Screening crystals of space group Amm2 for a target band gap

The aim of this numerical experiment is to find, among 13 crystals of space group Amm2, one whose band gap is 1.3 eV within 0.1 eV. The band gap is calculated with PBE in GPAW 26.7.0, one candidate at a time. For each candidate, the mean nearest-neighbour distance is already known from previous calculations, as the table shows.

| candidate | mean nearest-neighbour distance (Å) |
|---|---|
| Al4AsP3 | 2.3976 |
| Ga3AlN4 | 1.9476 |
| Zr3TiS8 | 2.5135 |
| La2Be3As3P | 2.3660 |
| SnPbO3 | 2.1207 |
| NbV3O10 | 1.7219 |
| Ni2Cu3AgSn2 | 2.6440 |
| Ba3ZrTiSnO9 | 2.2036 |
| Ge4Sn3Pb | 2.6982 |
| In2Ag8AuSb | 2.9324 |
| Al4As3P | 2.4381 |
| Cu3Ag3Sn2 | 2.7506 |
| WMoO6 | 1.7870 |

Earlier results for crystals of space group Amm2 show that those with a larger mean nearest-neighbour distance mostly have a smaller band gap, and this guides the choice of the next candidate. As the first candidate we take In2Ag8AuSb. Its band gap comes out at 0.0 eV. The result is below the target, so we continue with Al4AsP3, a candidate with a smaller mean nearest-neighbour distance (2.3976 Å), and obtain 1.4 eV. The crystal therefore matches the target within the tolerance and is the one the search was looking for.